Which isotropic strain gives PtGe (Pnma) the right shortest interatomic distance

So, for PtGe (Pnma): which isotropic strain brings its shortest interatomic distance to 2.490 Å, to within 0.004 Å? We'll work it out with PBE, using the unnamed plane-wave code. The runs are limited to -5.77, -1.89, -1.07, -0.96, 0, +0.91 and +4.37 %, with nothing in between.

First try: 0 %, which gives 2.508 Å. The value so far is too high, and we know that stretching the lattice lengthens the bonds. That points us to -1.07 %, which gives 2.497 Å. A linear estimate based on the last two runs says about -1.75 %. The nearest setting we have is -1.89 %, giving 2.488 Å. So we're within the tolerance, and that ends the search.